The aim is to determine the biaxial strain in the (100) plane for which SnSiO4 (P2) attains a density of 3.982 g/cm³, within a tolerance of 0.009 g/cm³. The calculations are carried out in MACE 0.3.16 with MACE-MPA-0. Calculations are available only at the following settings: -1.6, -0.8, 0, +0.8 and +1.6 %.

The search begins at +1.6 %, where the result is 3.852 g/cm³. So far the result is too low. It is known that stretching a crystal usually lowers its density. The search therefore moves to 0 %, which yields 3.943 g/cm³. Linear estimation from the two latest results suggests a setting of about −0.69 %. The nearest one available, −0.8 %, returns 3.987 g/cm³. This lies within the tolerance around the target of 3.982 g/cm³, and the search ends after three runs.